**A target electron affinity among films that contain strontium**

We want a crystal among 10 films that contain strontium whose electron affinity is 1.4 eV to within 0.1 eV. Each candidate is calculated separately with PBE in GPAW.

Each candidate's band gap is already available from earlier calculations, as shown here.

| candidate | crystal structure | film | band gap (eV) |
|---|---|---|---|
| BaSrF4(11-20) | R-3m | 8.6 Å | 5.5 |
| BaSrCl4(110) | – | 10 Å, Sr at the surface | 4.6 |
| Sr2ClF3(11-20) | R3m | 6.3 Å | 4.7 |
| Sr4HN2F(11-20) | – | 8 Å, H at the surface | 0.9 |
| Sr2HfSnO6(100) | I4/m | 8.7 Å | 2.5 |
| SrTiO3(100) | I4/mcm | 5.6 Å | 3.1 |
| SrI2(001) | Pnma | 8.5 Å | 2.3 |
| SrGa2H2(11-20) | P-3m1 | 4.4 Å | 0.3 |
| SrIn2As2(11-20) | P6_3/mmc | 8.6 Å | 0.2 |
| SrZn2As2(11-20) | P-3m1 | 4.3 Å | 1.3 |

The choice follows a trend from earlier results for films that contain strontium: where the band gap is larger, the electron affinity is mostly smaller.

1. The search starts with SrTiO3(100), which yields 2.4 eV.
2. The value is too high. Moving to a larger band gap, we take Sr2ClF3(11-20), whose band gap is 4.7 eV, and obtain 1.4 eV.

That matches the target of 1.4 eV, and the search among the crystals stops here.